Setting the thickness of a film with (110) faces to obtain a target work function for Ti3NbN4 (P4/mmm)

Using SIESTA 5.4.2 and PBEsol, we look for the thickness of a film with (110) faces at which the calculated work function of Ti3NbN4 (P4/mmm) equals 2.856 eV, allowing a deviation of 0.010 eV. All calculations start from structures that were relaxed with PBE in a previous step. Keep in mind that runs are available only at 4.3, 6.5, 8.6 and 10.8 Å, so the answer has to be one of these values.

We begin with a run at 8.6 Å, which gives 2.898 eV. This is too high, and from a single run we cannot tell which way to go, so we make a second run at 10.8 Å. It gives 3.014 eV. The direction was wrong, so we move to the other side, to 6.5 Å. The result is 2.862 eV. This lies within the tolerance of the target, so the search ends here.